Which of 10 crystals of space group Cmcm reaches a volume per atom of 23.5 Å³, within 0.8 Å³? Each candidate is calculated in turn with r2SCAN in VASP 6.6.1.

For all candidates, the mean atomic mass is known in advance:

\begin{tabular}{lr}
\hline
candidate & mean atomic mass (u) \\
\hline
Sn2Pb3O7 & 80.92 \\
LaCoPb2 & 153.06 \\
KAuSe & 105.01 \\
Ti3Sn & 65.58 \\
MgSn2O5 & 42.71 \\
ZrAl2O5 & 28.15 \\
CoHSe2 & 54.47 \\
CsAuSe & 136.28 \\
RbAuSe & 120.47 \\
BaZr2SnO6 & 53.45 \\
\hline
\end{tabular}

Earlier results for crystals of space group Cmcm show that those with a higher mean atomic mass mostly have a larger volume per atom. The choice of candidate follows this rule. The first candidate is CsAuSe, with a volume per atom of 36.9 Å³. Since the result lies above the target, the next candidate should have a lower mean atomic mass. The choice is Sn2Pb3O7 (80.92 u), giving 14.6 Å³. A straight line through the last two results puts the target at a mean atomic mass of about 103.01 u. Of the crystals left, KAuSe comes nearest, at 105.01 u, and gives 30.0 Å³. After three runs, the search closes without a match. The guiding rule and the data gathered point to a mean atomic mass between 80.92 u and 105.01 u, but none of the remaining candidates lies there. The nearest value obtained was that of KAuSe, at 30.0 Å³.